## Biaxial strain in the (010) plane as a control parameter for the mean nearest-neighbour distance of MgGeO3 (Cmcm)

The aim here is to find the biaxial strain in the (010) plane at which the mean nearest-neighbour distance of MgGeO3 (Cmcm) equals 1.9439 Å to within 0.0020 Å. The calculations use vdW-DF-cx as implemented in VASP. Calculations are available only at -2, -1, 0, +1 and +2 %.

The first run, at 0 %, gives 1.9521 Å. It is known that stretching a crystal usually moves its atoms apart. Given a result that is too high, the search continued with -1 %, which gave 1.9444 Å. With this result inside the tolerance, the search is complete.